We searched 13 crystals of space group P4mm for one with a mean nearest-neighbour distance of 2.264 Å, within 0.030 Å. Each candidate was calculated in turn with MACE-MPA-0 in MACE. For each candidate, the table gives the known mean atomic mass.

| candidate | mean atomic mass (u) |
|---|---|
| MnFe3NiPt | 79.4 |
| KNbSO2 | 39.2 |
| MnFeCoPd | 69.0 |
| InAg9SnSb | 110.5 |
| WSiGe | 94.9 |
| Fe3Cu5 | 60.7 |
| InCu9SnSb | 77.3 |
| LaScPd2Sb4 | 110.5 |
| CoNiRu2Si8 | 45.4 |
| InAu9SnSb | 177.3 |
| TaCo3Ru3Mo | 94.6 |
| NaTi2AsC | 41.1 |
| BaTi2PbO6 | 53.6 |

We guided the choice by a trend seen in earlier results for crystals of space group P4mm. Those with a higher mean atomic mass mostly show a larger mean nearest-neighbour distance.

The first candidate is InAg9SnSb. Its mean nearest-neighbour distance is 3.005 Å. The value is too high. The next candidate, KNbSO2, has a lower mean atomic mass of 39.2 u and gives 2.231 Å. A straight line through the last two results puts the target at a mean atomic mass of about 42.2 u. Of the remaining candidates, NaTi2AsC comes nearest (41.1 u). It gives 2.284 Å. The result is within the tolerance, so the search ends with this crystal after three runs.